The search covers 11 crystals that contain selenium, of which one with an effective hole mass of 0.92 mₑ, to within 0.03 mₑ, is required. Each candidate is calculated individually with LDA in GPAW with local orbitals. Relaxation of the crystal structures was carried out in advance with rev-vdW-DF2.

The candidates, together with their minimum direct gaps from earlier calculations, are listed below.

```
candidate    structure  minimum direct gap (eV)
GeSnTeSe        P2_1/m                     0.42
MoTeSe          P6_3mc                     1.21
HfSn2SeS5         P3m1                     1.10
Mo4Te3Se5           Pm                     0.86
Ge4TeSeS2           Pm                     0.60
Ge5Sn3Se5S3         Pm                     0.71
Sc2Ge2Se5        P-3m1                     0.76
YGe2SbSe5         P3m1                     0.69
Sn4Te2SeS           Pm                     0.66
Ge4TeSe3        Cmc2_1                     0.64
W3MoSe8          P-6m2                     1.22
```

Among crystals that contain selenium, a larger minimum direct gap has in earlier results mostly gone together with a larger effective hole mass. The search draws on this tendency.

1. The search begins with Ge4TeSe3, whose effective hole mass is calculated to be 0.33 mₑ.
2. To raise the result, the search moves to a larger minimum direct gap, selecting HfSn2SeS5 (1.10 eV). The value obtained is 0.59 mₑ.
3. Being too low, this value points to a crystal with a larger minimum direct gap. W3MoSe8, with 1.22 eV, is calculated next and gives 0.94 mₑ.

This identifies the crystal sought, and the search concludes after three runs.